### Locating a target maximum zone-centre phonon frequency without LO shift within crystals that contain lithium

This search determines which of 9 crystals that contain lithium reaches a maximum zone-centre phonon frequency without LO shift of 275.3 cm⁻¹ within 7.0 cm⁻¹. The maximum zone-centre phonon frequency without LO shift is obtained with r2SCAN in GPAW, for one candidate per run.

The following table gives the mean atomic mass of every candidate, which is available in advance.

```
candidate    structure  mean atomic mass (u)
Li2AlPd          F-43m                    37
NaLi2Sb        Heusler                    40
LiHg3       Cu3Au type                   152
NaLi2P         Heusler                    17
LiAu2           P6/mmm                   134
Li2MgPb        Heusler                    61
LiGaHg2Te4         I-4                   124
Li3Sb            Fm-3m                    36
NaLi2As        Heusler                    28
```

In earlier results for crystals that contain lithium, crystals with a higher mean atomic mass mostly had a lower maximum zone-centre phonon frequency without LO shift, and this is used to direct the search.

Starting with LiGaHg2Te4, the calculation yields a maximum zone-centre phonon frequency without LO shift of 332.8 cm⁻¹. Above target. Selecting a higher mean atomic mass: LiHg3, mean atomic mass 152 u, result 170.8 cm⁻¹. Linear estimate: target at mean atomic mass ≈ 134 u. Nearest remaining candidate: LiAu2, mean atomic mass 134 u. Result: 185.9 cm⁻¹. Outcome: no match. Expected range of mean atomic mass, derived from the results so far and the search rule: 124 u to 134 u. Untried candidates within this range: none. Closest computed value: 332.8 cm⁻¹, for LiGaHg2Te4. Runs performed: three runs.